**Which of the crystals with the fluorite structure had the wanted Fermi velocity**

Which of 12 crystals with the fluorite structure had a Fermi velocity of 8.3 ×10⁵ m/s, within 0.3 ×10⁵ m/s? The Fermi velocity was calculated for one candidate at a time with LDA in SIESTA. The table below shows the mean nearest-neighbour distance for every candidate, taken from earlier calculations.

```
candidate  mean nearest-neighbour distance (Å)
ZrSe2                                     2.81
NiSi2                                     2.32
VO2                                       2.02
IrSi2                                     2.45
TiH2                                      1.88
PtPb2                                     2.89
PdSi2                                     2.48
CuCl2                                     2.59
CoCu2                                     2.31
AuGe2                                     2.68
NiW2                                      2.45
HfH2                                      2.01
```

Among crystals with the fluorite structure, a larger mean nearest-neighbour distance had mostly gone together with a higher Fermi velocity in earlier results. The search made use of this. The first candidate was HfH2, with a Fermi velocity of 2.9 ×10⁵ m/s. That was too low, so the next candidate had a larger mean nearest-neighbour distance: PdSi2, with 2.48 Å. It gave 8.1 ×10⁵ m/s. This was the crystal in question, since its value lay within the tolerance of the target.